Which of 10 crystals that contain rhenium has a volume per atom of 19.1 Å³, within 0.2 Å³? I calculate the volume per atom one candidate at a time with r2SCAN+D3(BJ) in VASP.

The mean atomic mass is already known for each candidate, as listed below.

| candidate | structure | mean atomic mass (u) |
|---|---|---|
| Re2Te3Se | P2_1/m | 139.0 |
| ReTeS | R3m | 115.3 |
| ReMoS4 | P-3m1 | 68.4 |
| Re2SeS3 | P-3m1 | 91.3 |
| ReWTe2S2 | P-6m2 | 114.9 |
| VReMo2S8 | Pmm2 | 57.1 |
| Re4Te3Se5 | P3m1 | 126.9 |
| ReW2MoS8 | P-6m2 | 75.5 |
| Re2Mo2Se7S | P3m1 | 95.8 |
| ReMoSe2S2 | P3m1 | 84.0 |

For crystals that contain rhenium, earlier results show mean atomic mass and volume per atom mostly rising together: a higher mean atomic mass usually means a larger volume per atom. I pick candidates accordingly.

First, ReWTe2S2: 21.6 Å³. Above the target, so the next candidate should have a lower mean atomic mass. ReMoSe2S2, at 84.0 u, gives 19.0 Å³. This is the crystal I was looking for, so the search ends here.